Control of work function in NbW (Cmmm) by thickness of a film with (010) faces

The task is to find the thickness of a film with (010) faces at which NbW (Cmmm) has a work function of 4.597 eV, to within 0.002 eV. Calculations with PBE, run in Quantum ESPRESSO, are used for this. All calculations used structures previously relaxed with PBEsol. The setting can take only the values 6.8, 9, 11.3 and 13.5 Å, and each run uses one of these.

We begin at 6.8 Å, which yields 4.671 eV. An extreme setting was used first, and the value it produced is above the target. Because no setting lies further out, the search proceeds inward to 11.3 Å, which gives 4.592 eV.

Since the target falls between the values at 6.8 Å and 11.3 Å, the next run is at 9 Å. It gives 4.596 eV. Since this value is within the tolerance, no further run is needed. In total, the search took three runs.